### Solution sheet: biaxial strain in the (0001) plane and the band gap of AlGaO3 (R3)

For AlGaO3 (R3), the band gap should be 3.29 eV, within 0.03 eV. Which biaxial strain in the (0001) plane gives this? PBEsol calculations in Quantum ESPRESSO 7.5 are used to find out. We can run the calculation at 0, +1, +2 and +3 % only.

At +1 %, the first run gives 3.70 eV. This is above the target. With only one run, the direction is unclear. So we also run at 0 %. The result is 3.91 eV. From the last two runs, a straight line puts the target at about +3.0 %. The nearest setting is +3 %. There we get 3.27 eV. This meets the target 3.29 eV. No further runs are needed.